Finding the biaxial strain in the (0001) plane for a set volume per atom in Sb2TeSeS (R3m)

At which biaxial strain in the (0001) plane does the volume per atom of Sb2TeSeS (R3m) come to 26.993 Å³, within 0.030 Å³? Calculations with PBE+D3(BJ) in VASP answer this. Only the settings -0.75, 0, +0.75 and +1.5 % are available for this search.

The initial setting is 0 %, and the result is 26.821 Å³.

So far the result is too low, and stretching a crystal usually gives it more volume. The next run therefore uses +0.75 % and yields 26.993 Å³.

This result is close enough to 26.993 Å³, and the search ends after two runs.